The question was which of 8 antimony-doped crystals had a maximum gap near the Fermi level of 0.53 eV, within 0.07 eV. The maximum gap near the Fermi level was calculated for one candidate at a time with r2SCAN in the unnamed code.

Earlier calculations had given the distance to the site's neighbours for each candidate, listed in the table below.

| candidate | crystal structure | defect | mean distance to neighbours (Å) |
|---|---|---|---|
| MgSiP2 | I-42d | Sb-doped, cell of 64 atoms | 2.5418 |
| NaCrSe2 | R-3m | Sb-doped, cell of 28 atoms | 2.7087 |
| Sr2ZnBiP | P2_1/m | Sb-doped, cell of 30 atoms | 2.6621 |
| Mg2SiO4 | Cmc2_1 | Sb-doped, cell of 42 atoms | 2.0890 |
| MgZn4Te5 | R3m | Sb-doped, cell of 30 atoms | 2.5966 |
| Si3Ge5Sn2 | Imm2 | Sb-doped, cell of 30 atoms | 2.6659 |
| Nb2O5 | C2/c | Sb-doped, cell of 42 atoms | 1.9877 |
| Pb7Te2S5 | C2/m | Sb-doped, cell of 28 atoms | 2.9665 |

The search was guided by a trend seen earlier for antimony-doped crystals: where the distance to the site's neighbours was larger, the maximum gap near the Fermi level was mostly smaller.

1. The search began with Sb-doped Si3Ge5Sn2, which gave 0.44 eV.
2. Since the value fell short of the target, the next candidate was Sb-doped MgZn4Te5, with a smaller distance to the site's neighbours of 2.5966 Å. Its result was 1.49 eV.
3. Taking a linear estimate through the two latest results, the target corresponded to a distance to the site's neighbours of about 2.6600 Å. Sb-doped Sr2ZnBiP came nearest with 2.6621 Å and gave 0.64 eV.

After three runs, the search ended without a match. The results so far and the rule that guided the search placed the distance to the site's neighbours of the wanted crystal between 2.6621 Å and 2.6659 Å, but none of the untried candidates fell in that range. The closest result was that of Sb-doped Si3Ge5Sn2, at 0.44 eV.